The volume per atom of Ti3WO8 (C222) as a function of share of Ti replaced by Hf

We searched for the share of Ti replaced by Hf that brings the volume per atom of Ti3WO8 (C222) to 13.586 Å³ within 0.100 Å³, calculating each setting with MACE-MPA-0 in MACE. The available runs are restricted to 0, 33.3, 66.7 and 100 %, and intermediate settings were not computed.

We started at 33.3 %, which gives 12.893 Å³.

As the result is too low and the direction is not yet known, a second run at 66.7 % followed, giving 13.548 Å³.

With this the target of 13.586 Å³ is met within the tolerance, and the search is complete.